Searching over the biaxial strain in the (0001) plane to reach a target minimum direct gap for SiO2 (P3_121)

The task was to find the biaxial strain in the (0001) plane that brought the minimum direct gap of SiO2 (P3_121) to 6.093 eV, within 0.004 eV. Each run was a PBEsol calculation done in Quantum ESPRESSO. We could only run calculations at -3, -2, -1 and 0 %, so we limited the search to these settings.

We began with a run at 0 %, which gave 6.031 eV. We had started at one end of the range, and the result there was already too low. Because no setting lay further out on that side, the search could only continue in the other direction. The next run used −1 % and returned 6.064 eV. The last two runs defined a straight line, which met the target at about −1.9 %. We chose −2 % as the nearest setting, and it gave 6.092 eV. That result fell within the tolerance of the target, and we ended the search after three runs.